We are given 12 crystals of three elements and wish to find one whose volume per atom lies within 0.2 Å³ of 16.0 Å³. The volume per atom is computed for a single candidate at a time, with PBE in VASP. We start from the following table, which gives the known mean atomic mass of each candidate.

```
candidate,structure,mean atomic mass (u)
La5Fe6Co13,R-3m,75
Sm3Fe6Ge2,Im-3m,85
Nb2AlGa5,Cmmm,70
NiAuP3,C2/m,70
Zr5NbN6,P-3m1,53
Ho3Co2Si3,Cmcm,87
YSc4N5,R-3m,34
Ti2InN,P6_3/mmc,56
HfTi6C7,R-3m,39
VFeSi,Pnma,45
FeNi2Pt,P-3m1,92
TlCu2Se2,I4/mmm,98
```

Previous results for crystals of three elements suggest that a higher mean atomic mass generally accompanies a larger volume per atom. The choice of candidate is guided by this. The search opens with Ho3Co2Si3, which gives 17.9 Å³. That is too high, so we turn to a crystal with a lower mean atomic mass: Nb2AlGa5, whose mean atomic mass is 70 u. It gives 16.0 Å³. This is the crystal we were looking for, so the search ends here.